### Pressure needed for the target volume per atom of ZrTiO4 (R-3m)

The task is to find the pressure giving ZrTiO4 (R-3m) a volume per atom of 9.660 Å³, to within 0.020 Å³. Runs are done with PBEsol in VASP 6.6.1. At present, runs can be done only at 0, 3, 6 and 9 GPa.

At 0 GPa, the first run gives 9.987 Å³. It is known that pressure lowers the volume per atom. With the value too high, the next setting is 6 GPa, and it gives 9.768 Å³. The last two runs, joined by a straight line, point to about 9.0 GPa. The nearest setting available is 9 GPa, which gives 9.668 Å³. The result meets the target of 9.660 Å³ within tolerance, and the search is complete.

All runs described above, in the order made:

```
pressure (GPa),volume per atom (Å³)
0,9.987
6,9.768
9,9.668
```